Here we search among crystals. There are 9 crystals that contain selenium to choose from. We want a minimum direct gap of 0.422 eV (within 0.060 eV). Each calculation uses VASP with PBE+rVV10L and covers one candidate. Keep in mind where the structures come from. They were relaxed earlier with PBE.

Each candidate's mean atomic mass is known in advance. The table gives it:

```
candidate          mean atomic mass (u)
K2Ge2Se5 (P2_1/m)                  68.7
Cd6SeS5 (P3m1)                     76.1
SnPb4Te2Se3 (R3m)                 144.0
Mg6SeS5 (P3m1)                     32.1
NaLuSeS (I4_1md)                   77.2
Hg4GeSnSe8 (C2)                   116.1
Cd2SeS (P-4m2)                     84.0
Nb2Pd3Se8 (Pbam)                   87.4
Zn6SeS5 (P3m1)                     52.6
```

Here a rule from crystals that contain selenium helps. As the mean atomic mass goes up, the minimum direct gap mostly goes down in these crystals. We choose accordingly.

First up: NaLuSeS. We get a minimum direct gap of 1.923 eV.

Since the value exceeds the target, the next candidate should have a higher mean atomic mass. This is SnPb4Te2Se3, at 144.0 u, which yields 0.396 eV.

We have found the crystal we were looking for. The search is over.